**Choice of biaxial strain in the (001) plane for a target minimum direct gap of HfSiO4 (I4_1/amd)**

Target: a minimum direct gap of 5.77 eV for HfSiO4 (I4_1/amd), within 0.01 eV. The biaxial strain in the (001) plane is varied, and each run is calculated with PBEsol in Quantum ESPRESSO. Calculations are available only at -1, -0.5, 0, +0.5 and +1 %.

The run at +1 % comes first and gives 5.71 eV. With the value of the first run too low at the extreme setting, the search can proceed in one direction only. It continues with +0.5 %, giving 5.77 eV. The result meets the target of 5.77 eV within tolerance, so the search stops here, after two runs.